At which biaxial strain in the (001) plane does the strain normal to the plane of ZnCu2GeSe4 (I-42m) reach −1.11 %, within 0.30 %? Calculations with LDA in GPAW answer this. We are restricted to runs at -2, -1, +1 and +2 %.

At −1 %, the first calculation gives 1.28 %. It is known that a crystal that is stretched in a plane usually gets thinner across it. Since the value so far is too high, this points the search toward +1 %, and that setting gives −1.25 %. The search is therefore complete after two runs, with the result within the tolerance.